Sought is the shear strain between [001] and [110] that brings the minimum direct gap of ZnS (zinc blende) to 3.314 eV, to within 0.020 eV, as calculated with HSE06@PBE in GPAW 26.7.0. All structures come from an earlier relaxation with PBEsol, a different method. The setting must be one of 0, +2.25, +4.5 and +6.75 %, as no other runs are possible.

The first run, at +6.75 %, gives 3.150 eV. Result of the first run: too low, at an extreme setting. That leaves the settings on one side only. Next: +2.25 %, which gives 3.347 eV. Between +2.25 % and +6.75 % the result crosses the target, so the next run is at +4.5 %. It gives 3.256 eV. The target of 3.314 eV lies between the results for +2.25 % and +4.5 %, which are neighbouring settings, but neither result is within the tolerance. The closest is +2.25 %, with 3.347 eV. A straight line between the two results reaches the target at about +3.1 %.